**NbSnTe2Se2 (P2/m): matching a target mean nearest-neighbour distance by adjusting the biaxial strain in the (001) plane**

The question here is at which biaxial strain in the (001) plane the mean nearest-neighbour distance of NbSnTe2Se2 (P2/m) reaches 2.676 Å, within 0.001 Å. We answer it with PBE+D3(BJ) calculations in GPAW 26.7.0. Runs can be done at -4.5, -3, -1.5 and 0 %, but not at any setting in between or beyond.

A first calculation at 0 % yields 2.683 Å. Physics helps here: stretching a crystal usually moves its atoms apart. As the current value is too high, we move to -1.5 %. The result is 2.679 Å.

Drawing a straight line through the last two points puts the target near -2.6 %, so we run at -3 %, the closest setting available, and get 2.676 Å. This lies within the tolerance, and we stop here after three runs.

The following table gathers the runs above, listed in the sequence in which they were performed.

| strain (%) | mean nearest-neighbour distance (Å) |
|---|---|
| 0 | 2.683 |
| -1.5 | 2.679 |
| -3 | 2.676 |